## Dependence of the volume per atom of Sc (fcc) on share of Sc replaced by Li

For Sc (fcc), the share of Sc replaced by Li is varied until the volume per atom lies within 0.2 Å³ of 20.2 Å³. The volume per atom at each setting is calculated with PBEsol in Quantum ESPRESSO 7.5. Runs are available only at 0, 25, 50, 75 and 100 %.

The search starts at 0 %, where the value is 23.5 Å³. The starting run, at the edge of the range, returned a value above the target. This leaves settings on a single side. The run with 50 % follows and yields 21.3 Å³. A linear estimate from the last two runs puts the target near 75 %. The closest setting available is 75 %, and it yields 20.9 Å³. The step helped but did not suffice. At 100 %, further along, the result is 20.2 Å³. This meets the target of 20.2 Å³ within the allowed deviation. No further runs are needed.